## Search over biaxial strain in the (0001) plane for a target minimum optical phonon frequency in ZrHf (WC type)

For ZrHf (WC type), runs with PBEsol in VASP search for the biaxial strain in the (0001) plane that brings the minimum optical phonon frequency to 70.2 cm⁻¹, within 0.9 cm⁻¹. Sampling is restricted to -4.5, -3, -1.5 and 0 %, with nothing in between.

At 0 %, the first run gives 80.6 cm⁻¹.

Starting from an extreme setting gave a value that was too high. That leaves settings on one side only, and -3 % comes next, with a result of 69.9 cm⁻¹.

The target of 70.2 cm⁻¹ is met within the tolerance, and the search is complete after two runs.

By interpolation, the setting for exactly 70.2 cm⁻¹ is roughly -2.92 %.